My question here is simple: what pressure brings the change in volume per atom of Ga2AsP (R3m) to -1.71 %, give or take 0.09 %? To find out, I ran LDA calculations in CP2K. Only the following settings could be computed: 0.5, 1, 1.5 and 2 GPa.

The first calculation, at 0.5 GPa, comes out at -0.61 %.

At the edge of the available range, the first setting gives a value above the target. The search is thus restricted to one side. Setting 1 GPa is tried next and yields -1.19 %.

A straight line through the last two runs reaches the target at about 1.45 GPa. The nearest setting available is 1.5 GPa, and it gives -1.76 %.

Since this is within the tolerance, there was no need for another run.